For CdHgPBr (Pmm2), we look for the strain along [010] under uniaxial stress that gives a mean nearest-neighbour distance of 2.5725 Å, accepting a deviation of 0.0005 Å. The runs are done with MACE at the MACE-MPA-0 level. Each run must use one of the settings 0, +0.5, +1 and +1.5 %. Other settings are not available.

Run 1 is made at +1 %. Result: 2.5758 Å.

Known from physics: stretching a crystal usually moves its atoms apart. With the current value too high, the search moves to +0.5 % and obtains 2.5726 Å.

That is close enough to the target, and no further run is needed.